Finding a target band gap among crystals of space group Pmm2 that contain sulfur

Which of 8 crystals of space group Pmm2 that contain sulfur has a band gap of 1.01 eV, within 0.04 eV? The band gap is calculated with PBE in the unnamed plane-wave code, one candidate at a time. For each candidate, the volume per atom is known from earlier work. The table collects these results.

```
candidate   volume per atom (Å³)
NaAsTeS                    25.67
TiSnPb2S6                  26.58
NaSbTeS                    27.29
ZnCd3SeS3                  25.33
NaInTeS                    25.64
ZnCd3Se2S2                 26.20
Pb4Te2SeS                  32.05
ZnCd3S4                    24.43
```

In earlier results for crystals of space group Pmm2 that contain sulfur, the volume per atom and the band gap mostly move in opposite directions. A larger volume per atom thus points to a smaller band gap. This guides the choice.

The search begins with NaAsTeS, which gives a band gap of 0.00 eV.

The result is too low. We turn to a smaller volume per atom and choose ZnCd3S4 (24.43 Å³). It yields 1.17 eV.

A linear estimate from the last two results points to a volume per atom near 24.60 Å³. The closest remaining candidate is ZnCd3SeS3 (25.33 Å³). Its result is 1.02 eV.

This meets the target of 1.01 eV, so the search ends here.